Selecting from crystals that contain tantalum on the basis of maximum zone-centre phonon frequency without LO shift

This study searches 15 crystals that contain tantalum for a maximum zone-centre phonon frequency without LO shift of 692.8 cm⁻¹ within 20.0 cm⁻¹. Each candidate is evaluated in turn with PET-OMAD-S as implemented in UPET 0.3.1.

For each candidate, the mean atomic mass is available in advance and is shown below.

| candidate | structure | mean atomic mass (u) |
|---|---|---|
| Mg2ScTaS6 | Fm-3m | 46.69 |
| TaV2MoC4 | C2/m | 53.35 |
| LiTaSe3 | R-3c | 84.96 |
| TaCuRu2 | Heusler | 111.66 |
| ZrTa3Si4C8 | I-4m2 | 52.66 |
| HfTa2V2C5 | Immm | 70.23 |
| ZrTaC2 | P4/mmm | 74.05 |
| Hf2Ta5N7 | C2/m | 97.13 |
| Ta3Mo | P4/mmm | 159.70 |
| Ta3VO10 | Amm2 | 53.84 |
| TaV2N3 | R32 | 54.14 |
| HfTaVN3 | P3m1 | 75.40 |
| TaNbTe5 | Pm | 130.27 |
| TaV4Mo | F-43m | 80.11 |
| HfTaWC3 | P3m1 | 96.55 |

Previous results for crystals that contain tantalum reveal an inverse correlation: those with a higher mean atomic mass mostly exhibit a lower maximum zone-centre phonon frequency without LO shift. This informs the order of evaluation.

The initial calculation, for HfTaVN3, returns a maximum zone-centre phonon frequency without LO shift of 608.0 cm⁻¹. With the value too low, a lower mean atomic mass is sought, and HfTa2V2C5 (70.23 u) is selected. It returns 696.8 cm⁻¹. As this matches the target within the tolerance, the crystal sought has been found and the search terminates.